Among 16 crystals of three elements, one with an elastic constant C12 of 88 GPa, within 7 GPa, was searched for by calculating candidates one by one with PET-OMat-S in UPET.

The mean nearest-neighbour distance of each candidate, known from earlier calculations, is listed in the following table.

```
candidate	structure	mean nearest-neighbour distance (Å)
Zr2TaP3	I4/mmm	2.5738
SiPb3Se	P3m1	2.8851
AuIrTe2	R-3m	2.6234
CaLi9Co2	P6/mmm	2.6522
Ta5W2C7	R-3m	2.2092
CdSnO2	P4/mmm	2.4628
Zr2HfN3	I4/mmm	2.2542
CuAgSb2	P-3m1	2.7476
YIn2Ru3	P6/mmm	2.7999
PdRuSi2	P4/mmm	2.5752
Mn2Ni3O5	R-3m	2.1608
Ta2CrN3	P-6	2.0502
Zr2Hf3N5	R-3m	2.2658
RbGeBr3	cubic perovskite	3.0206
LaScO3	P-3m1	2.2367
CaZrCo10	P6/mmm	2.4765
```

The choice of the next candidate was based on earlier results for crystals of three elements, in which a larger mean nearest-neighbour distance mostly accompanies a lower elastic constant C12.

We began with Mn2Ni3O5, whose elastic constant C12 comes out as 111 GPa. Being too high, the value calls for a larger mean nearest-neighbour distance. For Zr2HfN3, with 2.2542 Å, the result is 202 GPa. The result for Zr2HfN3 moved away from the target, contrary to the rule of thumb, so the mean nearest-neighbour distance is evidently not the only factor. The search continues. With the value above the target, we turned to CuAgSb2, whose mean nearest-neighbour distance is larger at 2.7476 Å, giving 56 GPa. Assuming a linear relation between the last two points, the target corresponds to a mean nearest-neighbour distance of roughly 2.6395 Å. Among the candidates left, CaLi9Co2 is closest at 2.6522 Å, and it yields 16 GPa. This step, to CaLi9Co2, went against the rule of thumb, indicating that the mean nearest-neighbour distance alone does not decide. The search was continued. Next, Zr2Hf3N5 was chosen for its smaller mean nearest-neighbour distance of 2.2658 Å, since the previous value was too low. It yields 149 GPa. Following the linear estimate of about 2.4430 Å for the mean nearest-neighbour distance, the next candidate was CdSnO2 (2.4628 Å), which yields 89 GPa. The search among crystals stopped here, with the sought crystal identified after six runs.